## Finding the biaxial strain in the (0001) plane at which GaAlSb2 (R3m) reaches a given band gap

At which biaxial strain in the (0001) plane does the band gap of GaAlSb2 (R3m) reach 0.418 eV, within 0.010 eV? Calculations with PBEsol in VASP 6.6.1 answer this. The calculations are limited to -2.4, -1.2, 0 and +2.4 %.

Starting at 0 %, we obtain 0.277 eV.
That is too low, and one run does not show which way to go, so a second run follows at -2.4 %. It gives 0.414 eV.
That meets the target: -2.4 % gives 0.414 eV, after two runs.